InAgSe2 (I-42d): finding the thickness of a film with (110) faces that gives a chosen mean nearest-neighbour distance

This section determines the thickness of a film with (110) faces at which InAgSe2 (I-42d) attains a mean nearest-neighbour distance of 2.582 Å, with a tolerance of 0.001 Å. All runs use r2SCAN in the unnamed plane-wave code. Only the settings 6.6, 8.8, 10.9 and 13.1 Å can be computed.

A first calculation at 8.8 Å gives 2.565 Å.

The value falls short of the target. To learn the direction, we try 6.6 Å, which gives 2.557 Å.

That step took the result in the wrong direction. At 10.9 Å, on the opposite side, the value is 2.576 Å.

A further step in the same direction is needed. The run at 13.1 Å gives 2.583 Å.

This lies within the tolerance. The search ends here.

The following table gathers the runs just described. Their order is the order of execution.

| thickness (Å) | mean nearest-neighbour distance (Å) |
|---|---|
| 8.8 | 2.565 |
| 6.6 | 2.557 |
| 10.9 | 2.576 |
| 13.1 | 2.583 |